There are 11 crystals of space group R3m to choose from. We look for one with a minimum optical phonon frequency of 25 cm⁻¹, within 2 cm⁻¹. The minimum optical phonon frequency is calculated with PET-MAD-S 1.6 in UPET, one candidate at a time. For all candidates, the mean atomic mass is known in advance. It is listed below.

| candidate | mean atomic mass (u) |
|---|---|
| GaBAs2 | 58 |
| AlB4Sb5 | 68 |
| NbMoSiC | 57 |
| Mg3PbTe2Se2 | 87 |
| AlB6P7 | 22 |
| MgZnSeS | 50 |
| CaScAgN2 | 44 |
| AlGa5InSb7 | 96 |
| MgCdS2 | 50 |
| CdRuP2 | 69 |
| GaAlAs2 | 62 |

Earlier results for crystals of space group R3m show a trend. Those with a higher mean atomic mass mostly have a lower minimum optical phonon frequency. We use this to choose the next candidate.

The first calculation is for MgZnSeS. It gives 75 cm⁻¹. We are above the target. Next is CdRuP2, with a higher mean atomic mass of 69 u. Its result is 64 cm⁻¹. Too high. We move to a higher mean atomic mass and choose Mg3PbTe2Se2 (87 u). The result is 44 cm⁻¹. The result is above the target. The next candidate should have a higher mean atomic mass. We take AlGa5InSb7, whose mean atomic mass is 96 u. It gives 25 cm⁻¹. The search ends with AlGa5InSb7. Its value of 25 cm⁻¹ meets the target of 25 cm⁻¹. It took four runs.